Choosing a crystal with a set ionisation energy from a group of single layers

The question was which of 11 single layers would reach an ionisation energy of 5.6 eV, to within 0.1 eV. To answer it, the ionisation energy was calculated for one candidate after another with PBE, using CP2K. Earlier calculations had given the band gap for each candidate, as shown in the following table.

<table>
<tr><th>candidate</th><th>band gap (eV)</th></tr>
<tr><td>WMoO4</td><td>1.1</td></tr>
<tr><td>LaBiS2O</td><td>0.9</td></tr>
<tr><td>TaRhSe4</td><td>0.2</td></tr>
<tr><td>ScTeCl</td><td>2.0</td></tr>
<tr><td>Bi2Sb2Te2SeS3</td><td>1.0</td></tr>
<tr><td>YClO</td><td>5.0</td></tr>
<tr><td>Ge2BrN</td><td>0.8</td></tr>
<tr><td>Zr4TeSe4S3</td><td>0.4</td></tr>
<tr><td>GeSnI4</td><td>1.9</td></tr>
<tr><td>NbSeSI2</td><td>1.4</td></tr>
<tr><td>ZrTiPt2S8</td><td>0.7</td></tr>
</table>

The choice was guided by earlier results for single layers, in which a larger band gap was mostly found together with a higher ionisation energy.

1. The search began with WMoO4. Its ionisation energy came out as 6.9 eV.
2. The value was too high. The next candidate therefore had a smaller band gap: TaRhSe4, with 0.2 eV, which gave 5.1 eV.
3. A linear estimate based on the last two results gave a band gap of about 0.4 eV. The closest remaining candidate, Zr4TeSe4S3 at 0.4 eV, gave 5.8 eV.

After three runs, the search ended without a match. Based on the results so far and the rule that guided the search, the wanted crystal should have had a band gap between 0.2 eV and 0.4 eV, but none of the untried candidates fell in that range. The closest result was that of Zr4TeSe4S3, at 5.8 eV.